This section finds the strain along [11-20] under uniaxial stress that gives BN (wurtzite) a minimum direct gap of 8.12 eV. The tolerance is 0.02 eV. PBEsol calculations in Quantum ESPRESSO 7.5 are used. Runs are possible only at 0, +1, +2 and +3 %.

The first run, at 0 %, gives 8.21 eV.

The search started at an end of the range. That result is too high. The remaining settings all lie on one side. We run +1 % next and obtain 8.13 eV. This lies within the tolerance. The search stops here, after two runs.